**The electron affinity of films with (010) faces that contain oxygen and the search for a prescribed value**

An electron affinity of 5.024 eV, within 0.200 eV, is to be found among 11 films with (010) faces that contain oxygen. Calculations with PBEsol in VASP are carried out for one candidate at a time. The band gap of each candidate is known from earlier calculations and is listed in the table below.

```
candidate       crystal structure                    film  band gap (eV)
NbVO5(010)                     Cm                   9.2 Å            1.6
LaLuY2O6(010)                   –  8 Å, Lu at the surface            2.6
In2O3(010)                   Pbcn                   5.5 Å            0.7
Na2LiN3O6(010)               Imm2                   5.1 Å            2.3
CaAl2O4(010)               P2_1/m                   7.5 Å            4.0
Hf2In2O7(010)                C2/m                   9.0 Å            2.7
NiWO4(010)                   P2/c                  16.9 Å            0.4
NaMoO3F(010)               P2_1/m                   3.7 Å            3.8
LaY3O6(010)                    Cm                   3.7 Å            2.8
Li4SiGeO6(010)                 Cm                   9.5 Å            4.1
HfO2(010)                       –  8 Å, Hf at the surface            2.0
```

The selection makes use of the observation, from earlier results for films with (010) faces that contain oxygen, that a larger band gap is mostly accompanied by a smaller electron affinity. For the first candidate, HfO2(010), the calculation gives 1.765 eV. The value is too low. The next candidate is therefore In2O3(010), whose band gap is smaller, at 0.7 eV, and for which 5.671 eV is obtained. To lower the result, a crystal with a larger band gap is required, and NbVO5(010), with 1.6 eV, is selected. It gives 5.042 eV. With this, the crystal that was sought has been found.